Among 11 crystals of space group P2_1/c, we want the one that reaches a minimum direct gap of 2.2 eV, within 0.2 eV. We compute the minimum direct gap with PBEsol in Quantum ESPRESSO, one crystal after another. The table below collects the mean nearest-neighbour distance of each candidate, as earlier calculations give it.

| candidate | mean nearest-neighbour distance (Å) |
|---|---|
| ScOF | 2.08 |
| NbAlO4 | 1.92 |
| SnSiO4 | 1.82 |
| FeSbS | 2.29 |
| HfSe2 | 2.65 |
| BaPS3 | 2.26 |
| FeAsS | 2.22 |
| Ca2TaBiO6 | 2.09 |
| BaZrAl2O6 | 1.87 |
| NaBO2 | 1.59 |
| Y2Si2O7 | 1.75 |

Here the mean nearest-neighbour distance helps us. For crystals of space group P2_1/c, earlier results show that a larger mean nearest-neighbour distance mostly means a smaller minimum direct gap, so we pick candidates accordingly.

We begin with Ca2TaBiO6 and get 0.2 eV.

Too low. We move to a smaller mean nearest-neighbour distance and take Y2Si2O7, whose mean nearest-neighbour distance is 1.75 Å. It gives 5.0 eV.

A straight line through the last two results aims at a mean nearest-neighbour distance near 1.95 Å. So we run NbAlO4, whose mean nearest-neighbour distance of 1.92 Å is the closest left, and get 2.2 eV.

Here we find it: this is the crystal we are after.